Here 11 crystals of space group I-42d are searched for an effective electron mass of 0.7 mₑ, within 0.1 mₑ. TASK runs in GPAW 26.7.0 take them one after another. The crystal structures were relaxed beforehand with HSE06. The band gap of every candidate is known from earlier calculations and listed below.

| candidate | band gap (eV) |
|---|---|
| GaAuS2 | 0.950 |
| GaCuTe2 | 1.081 |
| GaCuSe2 | 1.014 |
| CdSiP2 | 2.112 |
| SnSe2 | 2.547 |
| AlCuSe2 | 2.239 |
| SnS2 | 3.244 |
| ScAgS2 | 2.611 |
| MgPbP2 | 1.318 |
| AlAuSe2 | 1.300 |
| GeSe2 | 2.607 |

The choice rests on earlier results for crystals of space group I-42d. There, the effective electron mass is mostly larger where the band gap is larger.

1. A first run on AlAuSe2 returns an effective electron mass of 0.1 mₑ.
2. Below target, so ScAgS2 is chosen for its larger band gap of 2.611 eV. It yields 1.1 mₑ.
3. Joining the last two results by a straight line points to a band gap of roughly 2.087 eV. CdSiP2 lies nearest with 2.112 eV and yields 0.3 mₑ.
4. A straight line through the last two results puts the target at a band gap of about 2.361 eV. Closest among those left is AlCuSe2 (2.239 eV), which gives 0.2 mₑ.
5. The result for AlCuSe2 moved away from the target, against the rule of thumb. Band gap is not all that counts. To bring the value up, the next candidate has a larger band gap: GeSe2 (2.607 eV). It returns 0.8 mₑ.

This is the crystal that was looked for.